Finding the biaxial strain in the (100) plane that gives AuSi2N3 (Cmc2_1) its desired mean nearest-neighbour distance

At which biaxial strain in the (100) plane does the mean nearest-neighbour distance of AuSi2N3 (Cmc2_1) reach 1.831 Å, within 0.001 Å? Calculations with PBEsol in GPAW 26.7.0 are used to answer this question. Within this study, a crystal can be computed at -1.2, 0, +1.2 and +2.4 % only.

A first calculation at 0 % yields 1.819 Å. It is well established that stretching a crystal usually moves its atoms apart. As the current result was too low, the setting +2.4 % was the sensible next choice, and it returned 1.831 Å. This meets the target within the tolerance, and two runs were needed in all.